Among 12 crystals that contain gallium, the aim was to find one with a formation energy of -0.8146 eV/atom within 0.0600 eV/atom. The formation energy was calculated for one candidate at a time with SevenNet-l3i5 in SevenNet.

For each candidate, the mean nearest-neighbour distance was already available from earlier calculations and is listed here.

| candidate | mean nearest-neighbour distance (Å) |
|---|---|
| GaIn5N6 (Cm) | 2.094 |
| Al3GaSb2P2 (R3m) | 2.482 |
| Ga4In2As5P (Pm) | 2.479 |
| YGaN2 (I4_1/amd) | 2.059 |
| GaInAs2 (P-4m2) | 2.557 |
| Hf8Al3Ga (P422) | 2.796 |
| BaCaGaRuO6 (F-43m) | 2.151 |
| GaIn2Sb3 (P3m1) | 2.789 |
| AlGaIn2O4 (P-3m1) | 2.070 |
| Ga5Sb2As2P (Imm2) | 2.474 |
| AlGa2N3 (Imm2) | 1.924 |
| AlGaIn2P4 (Cm) | 2.436 |

Candidates were selected using the trend found earlier for crystals that contain gallium: a larger mean nearest-neighbour distance mostly came with a higher formation energy.

The first candidate was Ga4In2As5P, for which the formation energy came out as -0.3125 eV/atom.

The result was too high, so a crystal with a smaller mean nearest-neighbour distance was chosen next: GaIn5N6, with a mean nearest-neighbour distance of 2.094 Å. It gave -0.0167 eV/atom.

The result for GaIn5N6 moved away from the target, against the rule of thumb, so the mean nearest-neighbour distance did not determine the outcome by itself. The search continued. As the last result was too high, the search moved to a smaller mean nearest-neighbour distance and took AlGa2N3 (1.924 Å), giving -0.8226 eV/atom.

This matched the target of -0.8146 eV/atom within the tolerance, so this crystal was the one being looked for.